Finding the biaxial strain in the (110) plane at which BaSrHf2O6 (P4/mmm) reaches a chosen volume per atom

Using VASP 6.6.1 with PBEsol, several runs were made to find the biaxial strain in the (110) plane at which BaSrHf2O6 (P4/mmm) has a volume per atom of 14.08 Å³, allowing a difference of 0.06 Å³. Only a fixed set of settings is available for the runs, namely -3, -1.5, 0, +1.5 and +3 %.

The value at -1.5 %, the first setting tried, is 13.76 Å³. At this stage the value is too low. Since stretching a crystal usually gives it more volume, the search moved to +1.5 %, and the calculation there gave 14.32 Å³. A straight line through the last two runs reaches the target at about +0.2 %. The nearest setting available is 0 %, which gives 14.04 Å³. The result is within the tolerance, so the search is complete after three runs.